On the strain along [0001] under uniaxial stress required for a given mean nearest-neighbour distance of GaInO3 (P6_3/mmc)

For GaInO3 (P6_3/mmc), the strain along [0001] under uniaxial stress is sought at which the mean nearest-neighbour distance equals 1.987 Å within a tolerance of 0.001 Å. The calculations are done with PBEsol in VASP 6.6.1. A run may be performed at each of the settings -1.5, 0, +1.5 and +3 %, but at no other setting.

The search begins at 0 %, where the result is 1.992 Å. It is known that stretching a crystal usually moves its atoms apart. As the value so far is too high, the next setting lies on the side this indicates, and the run at -1.5 % gives 1.987 Å. The target is thus met within the tolerance, and the search concludes after two runs.